The target is a lattice parameter a of 2.8787 Å for TiVGe2 (Pmm2), within 0.0050 Å. The setting to vary is the share of Ge replaced by Si. Each run uses PBEsol in VASP. The available settings are 0, 25, 50, 75 and 100 %. No others can be used.

A run at 75 % comes first. It returns 2.8225 Å. This is too low. One run does not show which way to go. A second run at 25 % gives 2.8756 Å. The target of 2.8787 Å is met within the tolerance. The search stops here.